Consider Mo3Si (Pm-3n). Calculations with PBE in GPAW are used to find the biaxial strain in the (110) plane at which its volume per atom equals 14.42 Å³, to within 0.03 Å³. We are restricted to the settings -3, -2, -1 and 0 %, and no other runs can be performed.

A first calculation at 0 % yields 14.74 Å³. So far the value is too high. Since stretching a crystal usually gives it more volume, the next setting should lie on the side that corrects this, and we therefore try -1 %, which gives 14.56 Å³.

Drawing a straight line through the last two results, we expect the target near -1.8 %. We therefore run at -2 %, the closest setting available, and obtain 14.40 Å³. This meets the target: at -2 % the value is 14.40 Å³, after three runs in all.

For reference, every run from this exercise is collected in the following table in the order it was carried out.

| strain (%) | volume per atom (Å³) |
|---|---|
| 0 | 14.74 |
| -1 | 14.56 |
| -2 | 14.40 |